Which of 14 selenium-doped crystals that contain chlorine has a substitution energy of 1.67 eV, within 0.10 eV? The substitution energy is calculated for one candidate at a time with PBEsol in VASP. The table below lists the change in volume per atom of every candidate, taken from earlier calculations.

```
candidate    crystal structure                                                                defect  change in volume (%)
KFeCl4                  P2_1/c                                            Se-doped, cell of 24 atoms                −0.936
Cs2YAgCl6                Fm-3m                                            Se-doped, cell of 30 atoms                 0.800
CsRbCl2                 P4/mmm                                            Se-doped, cell of 32 atoms                 1.073
K4Na4AsPCl2                 Pm                                            Se-doped, cell of 24 atoms                −0.804
LiCl                 rock salt                                            Se-doped, cell of 54 atoms                 0.900
KZn2BCl2O3                 R32                                            Se-doped, cell of 36 atoms                 1.139
MgAg6Cl8                 Fm-3m                                            Se-doped, cell of 30 atoms                 0.000
CaCl2                     Pnnm                                            Se-doped, cell of 24 atoms                 1.469
Cs2ReCl6                 Fm-3m                                            Se-doped, cell of 36 atoms                −0.091
Ba2PCl                    R-3m                                            Se-doped, cell of 28 atoms                 0.241
CsRbSCl6                 F-43m                                            Se-doped, cell of 36 atoms                 0.809
Na3ClO                   Pm-3m                                            Se-doped, cell of 40 atoms                 0.506
Ca3AsCl3                 Pm-3m                                            Se-doped, cell of 28 atoms                 0.572
Na2HCl                    R-3m  Se-doped, −0.8% biaxial strain in the (0001) plane, cell of 28 atoms                 1.675
```

Earlier results for selenium-doped crystals that contain chlorine show that those with a larger change in volume per atom mostly have a higher substitution energy. This guides the choice of the next candidate.

The first candidate is Se-doped CaCl2, with a substitution energy of 3.18 eV. Too high, so Se-doped Na3ClO is tried next, with a smaller change in volume per atom of 0.506 %. Its result is 2.42 eV. Since the value is too high, the search turns to a smaller change in volume per atom, choosing Se-doped MgAg6Cl8 (0.000 %). It gives 1.15 eV. On a straight line through the two latest results, the target corresponds to a change in volume per atom near 0.207 %. Next is Se-doped Ba2PCl, the closest of those left at 0.241 %. It gives 1.50 eV. The search ended without a match. Judging by the results so far and the rule that guided the search, the wanted crystal should have a change in volume per atom between 0.241 % and 0.506 %, but none of the untried candidates falls in that range. The closest result was that of Se-doped Ba2PCl, at 1.50 eV.